## A target lattice parameter a sought within crystals of space group P2

The aim is to identify, among 15 crystals of space group P2, one whose lattice parameter a equals 5.020 Å within 0.080 Å. Each candidate is calculated separately in UPET 0.3.1 using PET-MAD-S 1.6+D3(BJ). The values of the mean atomic mass, known beforehand for all candidates, are given in the table below.

| candidate | mean atomic mass (u) |
|---|---|
| HfTiI8 | 124.16 |
| TiBr3Cl | 64.61 |
| ZrHfBr4Cl4 | 73.11 |
| ZrHfCl8 | 55.33 |
| TiBr2Cl2 | 55.71 |
| ZrHfF8 | 42.17 |
| ZrHfI8 | 128.49 |
| HfTiBr8 | 86.56 |
| Li6NbAsO8 | 21.09 |
| HfSnI8 | 131.24 |
| HfTiCl8 | 51.00 |
| MgCdW2O8 | 52.70 |
| Al2AsPSe4S4 | 50.33 |
| ZrTiCl8 | 42.27 |
| ScTaCl8 | 50.95 |

The search is guided by earlier results for crystals of space group P2: in these, a higher mean atomic mass is mostly accompanied by a larger lattice parameter a. HfTiCl8 is taken as the starting candidate, and its lattice parameter a is found to be 6.083 Å. That is too high, so the next candidate has a lower mean atomic mass: Li6NbAsO8, at 21.09 u. It gives 4.969 Å. The result is within the tolerance, and the search ends with this crystal.